A search of crystals that contain sulfur for a given Grüneisen parameter

Among 10 crystals that contain sulfur, which has a Grüneisen parameter of 1.450, within 0.040? We calculate the Grüneisen parameter for one candidate after another with PBEsol in Quantum ESPRESSO. The shear modulus of each candidate is known from earlier calculations and is listed below.

| candidate | structure | shear modulus (GPa) |
|---|---|---|
| MgCdSeS | P3m1 | 15.7 |
| SiS2 | P3_221 | 17.5 |
| RbLaS2 | R-3m | 23.1 |
| NaLiS | P4/nmm | 25.0 |
| Zn2SO | P-4m2 | 35.1 |
| CdHgS2 | R3m | 16.4 |
| BaCa3S4 | Pm-3m | 34.9 |
| MgHgS2 | R3m | 16.3 |
| OsS2 | Pa-3 | 149.3 |
| SiS2 | I-42d | 19.2 |

Among crystals that contain sulfur, a higher shear modulus mostly goes with a larger Grüneisen parameter, according to earlier results. The search uses this rule. A first calculation, for RbLaS2, yields a Grüneisen parameter of 1.343. The result is below target, so a higher shear modulus is called for. BaCa3S4 has 34.9 GPa and comes out at 1.625. Drawing a straight line through the last two points gives a target shear modulus of about 27.6 GPa. The candidate closest to this is NaLiS, with 25.0 GPa. It yields 1.449. The condition is satisfied, and the search is complete after three runs.